## Worked exercise: finding the biaxial strain in the (100) plane that gives Ti3Nb (Imm2) a chosen density

Exercise: find the biaxial strain in the (100) plane for which the density of Ti3Nb (Imm2) equals 5.912 g/cm³ to within 0.005 g/cm³. We use PET-OMAD-S, as implemented in UPET. Runs are possible only at the settings -3, -2, -1 and 0 %.

At 0 %, the calculation gives 5.819 g/cm³. We have a value that is too low. It is known that stretching a crystal usually lowers its density. That points the search toward -2 %. With -2 % we obtain 5.897 g/cm³. We keep going in the same direction, to -3 %. The value there is 5.913 g/cm³. The result agrees with the target 5.912 g/cm³ within the tolerance. We stop after three runs.